The aim of this numerical experiment is to find, among 10 crystals that contain tantalum, one whose Young's modulus is 277.10 GPa within 10.00 GPa. The Young's modulus is calculated with PET-OMat-S in UPET, one candidate at a time. The following table lists the formation energy of each candidate, as known from earlier calculations.

<table>
<tr><th>candidate</th><th>formation energy (eV/atom)</th></tr>
<tr><td>Ta2Ag (CdI2 type)</td><td>0.38</td></tr>
<tr><td>Ta2VN3 (Pmn2_1)</td><td>−1.19</td></tr>
<tr><td>TaNbSi4 (F222)</td><td>−0.51</td></tr>
<tr><td>Ta2CoNiSi2 (R3m)</td><td>−0.50</td></tr>
<tr><td>GdTaP2Cl2 (R-3m)</td><td>−0.68</td></tr>
<tr><td>Ta8Cr (I4/mmm)</td><td>0.02</td></tr>
<tr><td>Ti2TaAl12Mo (P4/mmm)</td><td>−0.35</td></tr>
<tr><td>Ta3Cr3N4 (P4mm)</td><td>−0.75</td></tr>
<tr><td>Zr2TaN3 (P-3m1)</td><td>−1.53</td></tr>
<tr><td>TaCrN2 (P-6)</td><td>−0.71</td></tr>
</table>

Among crystals that contain tantalum, a higher formation energy has in earlier results mostly gone together with a lower Young's modulus. The search uses this to decide which candidate to try.

The search starts with Ti2TaAl12Mo, whose Young's modulus is calculated to be 199.17 GPa. Because the last result is too low, we move to GdTaP2Cl2, whose formation energy of −0.68 eV/atom is lower. The calculation yields 38.22 GPa. Against the expectation, the value for GdTaP2Cl2 lies further from the target, which shows that the formation energy does not determine the outcome by itself. We proceed with the search. Since the result lies below the target, we turn to a crystal with a lower formation energy, namely Zr2TaN3 at −1.53 eV/atom. It gives 300.73 GPa. This is too high, so the next candidate should have a higher formation energy. We choose Ta2VN3, whose formation energy is −1.19 eV/atom, and obtain 540.49 GPa. The calculation for Ta2VN3 does not follow the rule of thumb and leaves the value further from the target. The formation energy is therefore not the sole factor, and the search continues. Because the last result is too high, we move to TaCrN2, whose formation energy of −0.71 eV/atom is higher. The calculation yields 275.01 GPa. Since the value falls inside the tolerance, the search ends here with this crystal as the one sought.